The question is at which share of B replaced by Al the shear modulus of BP (zinc blende) reaches 85 GPa, to within 5 GPa. We answer it by calculation with PET-OMAD-S in UPET 0.3.1. The calculations are limited to a fixed set of settings, namely 0, 25, 50, 75 and 100 %, and no values in between are available.

We begin at 0 % and obtain 134 GPa.
With the first run at one end of the range and its value too high, there is only one direction left to search. 50 % comes next and yields 61 GPa.
A straight line through the last two runs reaches the target at about 34 %. The nearest available setting is 25 %, and it gives 88 GPa.
This result is within the tolerance, so the search is finished.

It helps to have the runs side by side, so here they are in the order in which they were performed.

```
share replaced (%),shear modulus (GPa)
0,134
50,61
25,88
```